Which share of As replaced by P gives TaVSi2As2 (P4mm) a volume per atom of 14.848 Å³? A deviation of up to 0.050 Å³ is accepted. The volume per atom is calculated with HSE06 in the unnamed code. The available settings are 0, 25, 50, 75 and 100 %. No others can be computed.

At 100 %, the result is 13.942 Å³.

The result is too low, and the first run sat at the edge of the range. So only one direction is left. Running 50 % gives 14.471 Å³.

The linear estimate from the last two runs is about 14 %. We take 25 %, the nearest available, and obtain 14.714 Å³.

By a linear estimate, the target lies at about 11 %. The closest available setting is 0 %, and it gives 14.954 Å³.

Result of the search: no setting fits. 14.848 Å³ sits between the values for the neighbours 0 % and 25 %, and both are too far off. The nearer is 0 %, at 14.954 Å³. Joining the two results by a straight line gives about 11 %.